At which pressure does the lattice parameter b of Zn2Sn3O8 (C2/m) reach 6.1091 Å, within 0.0020 Å? I ran PBEsol calculations in VASP to find out. Calculations were possible at 0, 1.5, 3 and 4.5 GPa, and at no other settings.

First run at 4.5 GPa: 6.0947 Å. The value so far is too low. Since pressure usually shortens the lattice parameters, the next run goes to 1.5 GPa, which gives 6.1257 Å. A linear estimate gives about 3.1 GPa. The closest available setting is 3 GPa, with 6.1098 Å. This one is inside the tolerance, and the search ends with three runs.